Choosing the share of Sb replaced by Bi that gives V3Sb2 (R-3m) a target density

We search for the share of Sb replaced by Bi that gives V3Sb2 (R-3m) a density of 10.2 g/cm³ within 0.1 g/cm³. The density is calculated with PBEsol in GPAW. Only the settings 0, 25, 50, 75 and 100 % are available for calculation.

At 75 %, the first run yields 9.7 g/cm³. This value is too low. One run does not show which way to move, so a second run is made at 25 %. It gives 8.3 g/cm³. From a straight line through the last two results, the target lies at about 93 %. The next run is at 100 % and gives 10.2 g/cm³. The target is met within the tolerance. The search ends with this run.